Here 12 crystals of four elements are searched for a minimum direct gap of 4.7 eV, within 0.1 eV, with one candidate at a time calculated by PBE0 in VASP 6.6.1. Prior to the calculations, PBE was used to relax the crystal structures.

For every candidate the mean atomic mass is already known, as listed below.

| candidate | structure | mean atomic mass (u) |
|---|---|---|
| ScTaPb2S6 | C2/m | 83.3 |
| LaScSi2O7 | C2 | 32.0 |
| Ba2ScNbO6 | Fm-3m | 50.9 |
| TaAlPb2O6 | P4/mmm | 71.8 |
| ZrHfSi2O8 | Cmm2 | 37.8 |
| MgCd2Se2S | I-4m2 | 73.2 |
| BaLa3Sb3S | P-6m2 | 118.9 |
| RbNaH2O2 | Pm | 23.7 |
| Ca3Ti2SnO9 | Amm2 | 31.9 |
| Ba2TiSnO6 | Fm-3m | 53.7 |
| YAl2BN4 | Pm | 26.2 |
| CaTi2PbO6 | I4mm | 43.9 |

For crystals of four elements, earlier results indicate that the minimum direct gap is mostly smaller where the mean atomic mass is higher. The search uses this as a guide. The first candidate is Ca3Ti2SnO9, and its minimum direct gap comes out as 5.3 eV. Next, because the value is too high, comes CaTi2PbO6, whose mean atomic mass of 43.9 u is higher. Its result is 4.7 eV. Since this is within the tolerance of the target value, this crystal is the one that was looked for, found after two runs.